A crystal with an effective hole mass of 0.17 mₑ (tolerance 0.04 mₑ) is sought among 12 crystals of space group Cm. Each candidate is calculated in turn, using PBE in GPAW.

Values of band gap for the candidates are known from earlier calculations and are given in the following table.

```
candidate	band gap (eV)
Sc2AlInN4	1.340
Ge5SnTe4Se2	0.441
Cd5Pb3Te8	0.965
Mg3CdTe4	1.748
TaNbSe5	0.496
Ge4SnTe4S	0.390
Al2Ga2InAs4P	0.703
AlGa7As8	0.313
Li4SiGeS6	2.280
Al5InP6	1.760
In4Te2SeS	0.439
MgMnSe2	0.874
```

The selection was guided by earlier results for crystals of space group Cm, according to which those with a larger band gap mostly have a larger effective hole mass. First run, In4Te2SeS: effective hole mass 0.30 mₑ. Since the result is too high, AlGa7As8 follows, its band gap being smaller at 0.313 eV. It gives 0.06 mₑ. The target corresponds, by a straight line through the two latest results, to a band gap of about 0.371 eV. Ge4SnTe4S is closest at 0.390 eV. It gives 0.16 mₑ. This result meets the target of 0.17 mₑ, so the crystal sought has been found, after three runs.